We look for a crystal with a maximum zone-centre phonon frequency without LO shift of 202.46 cm⁻¹ within 10.00 cm⁻¹ among 9 crystals that contain selenium. Each candidate gets its own rev-vdW-DF2 calculation in VASP 6.6.1.

Earlier calculations give the volume per atom of each candidate, as the following table lists.

| candidate | volume per atom (Å³) |
|---|---|
| AlSe (C2/m) | 25.744 |
| NbPtSe2S2 (P3m1) | 20.456 |
| Pb2Bi2Se5 (P-3m1) | 29.122 |
| Hg2SeS (Amm2) | 23.809 |
| W2Te2SeS (P3m1) | 22.054 |
| Ge2TeSe (Pmc2_1) | 26.073 |
| Al2SeS (R3m) | 23.370 |
| CrMoSe4 (P-6m2) | 19.679 |
| SnSeS (P6_3mc) | 24.788 |

Earlier results on crystals that contain selenium guide the search. In that group, crystals whose volume per atom is larger mostly have a lower maximum zone-centre phonon frequency without LO shift.

We start with Al2SeS, which gives 466.75 cm⁻¹.

The result exceeds the target. Next comes Pb2Bi2Se5, whose volume per atom is larger at 29.122 Å³, and it yields 165.46 cm⁻¹.

That is too low, so we take a crystal with a smaller volume per atom: Ge2TeSe, with 26.073 Å³. It gives 202.54 cm⁻¹.

This meets the target 202.46 cm⁻¹, so this crystal is the one we look for. The search ends after three runs.